I looked for the pressure at which the lattice parameter c of Ti2Ga (P6_3/mmc) reaches 5.332 Å, within 0.007 Å, by calculating it with PBEsol in GPAW 26.7.0. Only 0, 2.5, 5 and 7.5 GPa can be used as settings.

At 0 GPa, the first calculation yields 5.388 Å.

At this point the result was too high. It is known that pressure usually shortens the lattice parameters, so the next run used 2.5 GPa and gave 5.351 Å.

The last step went in the right direction but not far enough, so I continued to 7.5 GPa. It gives 5.283 Å.

A linear estimate from the last two points gives about 3.9 GPa, so I chose the nearest available setting, 5 GPa. This yields 5.316 Å.

Between the neighbouring settings 2.5 GPa and 5 GPa the result crosses the target of 5.332 Å, but neither run falls within the tolerance. Of the two, 5 GPa is closer, at 5.316 Å. Interpolating linearly, I estimate that the target would be reached at about 3.9 GPa.